**Finding the biaxial strain in the (11-20) plane that gives ZnSnO3 (R3c) a chosen mean nearest-neighbour distance**

For ZnSnO3 (R3c) I look for the biaxial strain in the (11-20) plane at which the mean nearest-neighbour distance comes to 2.0344 Å, within 0.0005 Å, using BEEF-vdW calculations in VASP 6.6.1. Runs are possible at -0.75, 0, +0.75 and +1.5 %, and at no other settings.

The first run, at 0 %, gives 2.0309 Å. Since the value is too low and stretching a crystal usually moves its atoms apart, I shift to +1.5 %. The result there is 2.0342 Å. That meets the target 2.0344 Å within the tolerance, and I stop.